The task is to find the pressure at which the density of AlB3N4 (P-6m2) reaches 2.46 g/cm³, within 0.02 g/cm³. PBE+D3(BJ) calculations in VASP provide the answer. We can run calculations only at 0, 2, 4, 6 and 8 GPa.

Starting at 0 GPa, the result is 2.32 g/cm³. The current result is too low, and pressure raises the density. The search therefore tries 4 GPa next and obtains 2.56 g/cm³. The linear estimate from the last two runs puts the target near 2.3 GPa. We run the closest setting, 2 GPa, and get 2.46 g/cm³. This lies within the tolerance around the target of 2.46 g/cm³, so the search stops after three runs.